# Matching a required effective hole mass within a set of single layers

This record addresses the following question: which of 14 single layers has an effective hole mass of 0.684 mₑ, within 0.050 mₑ? The effective hole mass is calculated for one candidate at a time with PBE+D3(BJ) in VASP.

The minimum direct gap of each candidate is known from earlier calculations and is listed below.

```
candidate    minimum direct gap (eV)
WSe2                           1.670
GaIn5Se5S                      1.788
GaInSe3                        0.477
ZrHfS4                         1.117
Sb2Te2O                        0.901
ZrSn2S6                        1.404
Zr3Se2S4                       0.891
SiPbCS                         0.544
LaScTe3                        1.198
PbIBr                          3.061
MoSe2                          1.557
SrIBr                          4.491
InBiTe2Se                      0.816
ScSb3Te4Se2                    1.033
```

Among single layers, a larger minimum direct gap has mostly gone with a larger effective hole mass in earlier results, and the search uses this as a guide.

1. The first calculation, for SiPbCS, yields 0.454 mₑ.
2. This result is too low. A crystal with a larger minimum direct gap is therefore next. This is Zr3Se2S4, with a minimum direct gap of 0.891 eV. It gives 0.216 mₑ.
3. The result for Zr3Se2S4 moved away from the target, contrary to the rule of thumb. The minimum direct gap therefore does not determine the outcome alone. Since the result is below target, MoSe2 is chosen for its larger minimum direct gap of 1.557 eV. It gives 0.656 mₑ.

With this result the target of 0.684 mₑ is met within the tolerance, and this crystal is therefore the answer.